Calculations with PBEsol in VASP 6.6.1 were run on 10 crystals of space group Pm-3n, one at a time, to find one whose density reached 6.513 g/cm³ within 0.300 g/cm³. The mean atomic mass of each candidate was already known:

```
candidate  mean atomic mass (u)
In                       114.82
Ba                       137.33
NaCl3                     32.34
Sr                        87.62
Be                         9.01
Mg                        24.30
W                        183.84
K                         39.10
Sb                       121.76
Nb3Sn                     99.36
```

Previous results for crystals of space group Pm-3n had shown that the density was mostly higher where the mean atomic mass was higher. This was used to pick candidates.

Run 1 was on K. The density came to 0.902 g/cm³.

Since the value was too low, the next candidate needed a higher mean atomic mass. Nb3Sn, at 99.36 u, was run and gave 9.080 g/cm³.

From a straight line through the last two points, the target lay at a mean atomic mass of about 80.44 u. Sr, at 87.62 u, was the closest match left, and it gave 2.774 g/cm³.

The search ended without a match. The results so far and the rule guiding the search indicated that the wanted crystal should have a mean atomic mass between 87.62 u and 99.36 u, but none of the untried candidates fell in that range. The closest result was that of Nb3Sn, at 9.080 g/cm³.